## Selecting among films that contain cadmium by ionisation energy

Among 13 films that contain cadmium, one is to be found whose ionisation energy equals 6.42 eV within a tolerance of 0.05 eV. The candidates are calculated one after another, with HSE03 in VASP 6.6.1. The calculations were performed on structures previously relaxed with PBEsol. Earlier calculations give the band gap of the candidates, which is tabulated below.

| candidate | crystal structure | film | band gap (eV) |
|---|---|---|---|
| Cd2SeS(11-20) | – | 8 Å, Se at the surface | 2.6 |
| CdHgSeS(11-20) | R3m | 6.4 Å | 1.8 |
| CdS(11-20) | – | 8 Å, S at the surface | 2.7 |
| Mg4CdS5(100) | I-4m2 | 4.0 Å | 3.7 |
| CdPbSeS(11-20) | R3m | 4.1 Å | 2.5 |
| CdTe(10-10) | wurtzite | 11.9 Å | 1.9 |
| CdO(11-20) | wurtzite | 3.6 Å | 2.3 |
| CdZnS2(11-20) | P3m1 | 7.9 Å | 3.1 |
| Sr3Cd2O5(001) | – | 13 Å, Cd at the surface | 1.4 |
| Cd2TeS(11-20) | – | 8 Å, Te at the surface | 2.6 |
| Be3CdSeS3(11-20) | R3m | 9.0 Å | 2.5 |
| Zn3CdHgSe5(100) | Imm2 | 8.2 Å | 1.9 |
| Cd2SnPb2S5(11-20) | R3m | 8.0 Å | 1.8 |

For films that contain cadmium, earlier results indicate that the ionisation energy is mostly higher where the band gap is larger. This trend is used in choosing the next candidate.

1. The search is begun with CdHgSeS(11-20), for which 6.00 eV is obtained.
2. This is too low, so a crystal with a larger band gap is taken next: CdPbSeS(11-20), whose band gap is 2.5 eV. It gives 5.50 eV.
3. Against expectation, CdPbSeS(11-20) has taken the search further from the target. Thus the band gap alone does not decide the outcome, and further candidates must be tried. Since the result falls short of the target, the next candidate should have a larger band gap. Mg4CdS5(100) is chosen (3.7 eV), and 6.77 eV is obtained.
4. As the result is too high, CdZnS2(11-20) is taken next, its band gap of 3.1 eV being smaller. The calculation gives 6.67 eV.
5. Since the result exceeds the target, the next candidate should have a smaller band gap. CdS(11-20) is chosen (2.7 eV), and 6.63 eV is obtained.
6. The value lies above the target. A candidate with a smaller band gap is therefore needed, and Cd2SeS(11-20), with 2.6 eV, is calculated, giving 6.45 eV.

This crystal is therefore the one sought, and the search is ended.